Among 10 films that contain hafnium, one with an ionisation energy of 7.563 eV, within 0.080 eV, is wanted. The calculations are done with r2SCAN in VASP, candidate by candidate. The table below collects the band gap of the candidates, taken from earlier calculations.

```
candidate       crystal structure    film  band gap (eV)
MgHf2O5(010)                 Cmcm  10.3 Å          4.030
HfSnS4(110)                  Imma   5.1 Å          1.565
HfSiO4(010)                  Cmmm   6.6 Å          2.701
HfSe2(001)                 P2_1/c   9.9 Å          1.300
ZrHfS4(100)                 I-4m2   7.6 Å          1.070
HfNbNO3(100)                 P2_1  14.9 Å          2.923
Sr2HfSiO6(110)              Fm-3m   8.2 Å          1.585
ZrHfTi2O8(100)               Imm2  10.1 Å          2.106
HfO2(001)                P4_2/mnm   6.4 Å          4.828
HfSi4C5(100)                  I-4   7.1 Å          0.156
```

Earlier results for films that contain hafnium show that those with a larger band gap mostly have a higher ionisation energy. We use this to guide the choice of the next candidate.

The first candidate is ZrHfTi2O8(100), with an ionisation energy of 7.411 eV.

The value lies below the target. We therefore choose a crystal with a larger band gap, namely HfSiO4(010) (2.701 eV), which gives 7.612 eV.

Since this is close enough to 7.563 eV, we have found the crystal and stop here after two runs.